A series of HSE06@PBE calculations with GPAW was used to identify the strain along [0001] under uniaxial stress at which the minimum direct gap of CdZnS2 (P3m1) comes to 2.548 eV, within 0.007 eV. Prior to these calculations, the geometries were relaxed with PBEsol. Calculations are available only at the following settings: -3.6, -2.4, -1.2 and 0 %.

The search started at 0 % with a result of 2.444 eV. The first run used the extreme setting and returned a value that was too low. This left settings on a single side of it, of which -2.4 % was tried next. The result was 2.545 eV. The result is within the tolerance, so no further runs were required.